This search covers 9 crystals that contain arsenic. The goal is an effective electron mass of 0.34 mₑ, within 0.01 mₑ. Each candidate is calculated in turn with PBEsol in Quantum ESPRESSO 7.5.

For reference, the table gives the minimum direct gap of all candidates. The numbers are from earlier calculations.

| candidate | minimum direct gap (eV) |
|---|---|
| MgAs2O6 (P4_2/mnm) | 0.7 |
| Al2Ga3As5 (Imm2) | 0.9 |
| BaCaMg4As4 (P2/m) | 1.1 |
| Li5AsO (F-43m) | 0.5 |
| AlAsO4 (I-4) | 4.4 |
| CaMg2AsP (P3m1) | 2.0 |
| Ga4As3F3 (Cm) | 0.8 |
| Mg3ZnSi4As8 (P1) | 1.1 |
| Ga5InAs3P3 (Pm) | 0.6 |

For crystals that contain arsenic, earlier data link minimum direct gap and effective electron mass. A larger minimum direct gap mostly comes with a larger effective electron mass. The search follows this link.

The first crystal tried is Ga4As3F3, with an effective electron mass of 0.07 mₑ. This lies below the target. Next is CaMg2AsP, whose minimum direct gap is larger, at 2.0 eV. Its result is 0.38 mₑ. This is too high. So a crystal with a smaller minimum direct gap is next: BaCaMg4As4, with 1.1 eV. It gives 0.34 mₑ. This crystal reaches 0.34 mₑ within the tolerance. The search stops here.